The biaxial strain in the (001) plane required for a prescribed strain normal to the plane in AlAs (zinc blende)

Using GPAW 26.7.0 at the PBE level, I search for the biaxial strain in the (001) plane that brings the strain normal to the plane of AlAs (zinc blende) to -0.4 %, with a tolerance of 0.1 %. Calculations were feasible at -1, -0.5, +0.5 and +1 % and at no other setting.

At -1 %, the first calculation yields 0.9 %.

At this point my result was too high. It is known that a crystal that is stretched in a plane usually gets thinner across it, so the next setting I chose was +0.5 %, and it yielded -0.5 %.

This matches the target of -0.4 % within the tolerance, so I stopped the search after two runs.

Between the runs, interpolation gives about +0.393 % as the setting for exactly -0.4 %.